Control of the mean nearest-neighbour distance of ZnTe (zinc blende) by strain along [110] under uniaxial stress

The question was at which strain along [110] under uniaxial stress the mean nearest-neighbour distance of ZnTe (zinc blende) comes to 2.6720 Å, within 0.0020 Å. We answered it with PBE calculations in VASP. Runs can be performed at -1.5, 0, +1.5 and +3 %, and at no other setting.

The starting point was 0 %, which gave 2.6760 Å. So far the result is too high. It is known that stretching a crystal usually moves its atoms apart. The search therefore moves to −1.5 %. There the value is 2.6655 Å. The search ends without a suitable setting. The neighbouring settings −1.5 % and 0 % bracket the target of 2.6720 Å. Both results lie outside the tolerance. The nearer result is 2.6760 Å, obtained at 0 %. Linear interpolation places the target at about −0.6 %.